The aim here is to find the biaxial strain in the (11-20) plane at which the density of Al3InP4 (P3m1) reaches 2.869 g/cm³, within 0.006 g/cm³. This is done with calculations using PBE in GPAW. Only a fixed set of settings is available for the runs, namely 0, +1, +2 and +3 %.

Starting at 0 %, the calculated value is 2.993 g/cm³. Because stretching a crystal usually lowers its density, and the value at this point is too high, it makes sense to move to +1 %. This run gave 2.952 g/cm³. Drawing a straight line through the last two results puts the target at about +3.0 %. The closest available setting is +3 %, and there the value is 2.869 g/cm³. The result is within the tolerance, so the search is complete after three runs.